Calculations with r2SCAN in VASP 6.6.1 were used to find the share of Sr replaced by Mg giving SrO (rock salt) a shear modulus of 94.9 GPa, within 2.0 GPa. No runs were possible between or beyond the listed settings, which were 0, 25, 50 and 75 %.

The search began at 50 %, which gave 76.5 GPa.

The result fell short of the target, but a single run gave no direction. A second run at 75 % gave 94.0 GPa. That met the target of 94.9 GPa within the tolerance, so the search stopped.